Goal: find the biaxial strain in the (0001) plane at which Nb2W3C2N3 (P-6m2) has a mean nearest-neighbour distance of 2.174 Å within 0.002 Å, using r2SCAN calculations in VASP 6.6.1. Sampling is restricted to -2, -1, 0, +1 and +2 %, with nothing in between.

First run: 0 %, giving 2.183 Å.

It is known that stretching a crystal usually moves its atoms apart. With the current value too high, that points to -2 %, and the run there gives 2.166 Å.

Drawing a straight line through the last two points puts the target near -1.1 %, so -1 % comes next and gives 2.174 Å.

The target of 2.174 Å is met within the tolerance, and the search is complete after three runs.